### Au (fcc): pressure required for a given elastic constant C44

Problem: at which pressure does the elastic constant C44 of Au (fcc) reach 35.97 GPa, within 1.00 GPa? Calculations with PET-OMAD-S in UPET answer this. The calculations are restricted to the settings 0, 3, 6 and 12 GPa.

First run: 3 GPa, result 28.78 GPa. The value lies below the target. With only one run, the direction is unknown, so 0 GPa is tried next. It yields 22.94 GPa.

Fitting a straight line to the last two runs gives roughly 6.7 GPa. The closest setting is 6 GPa, where the value is 35.95 GPa. The tolerance is met, so no further run is needed.